The task is to find the uniaxial strain along x that brings the volume per atom of BN (P6_3/mmc) to 8.95 Å³, within 0.01 Å³. Each run is a PBEsol calculation in the unnamed plane-wave code. Runs are available only at 0, +0.6, +1.2, +1.8, +2.4 and +3 %.

First run: at 0 %, the result is 8.68 Å³. So far the value is too low. We know that stretching a crystal usually gives it more volume. The search therefore moves to +0.6 %. The result is 8.73 Å³. By a linear estimate, the target lies at about +3.24 %. The nearest setting available is +3 %, which yields 8.94 Å³. The result is close enough to 8.95 Å³. The search is complete after three runs.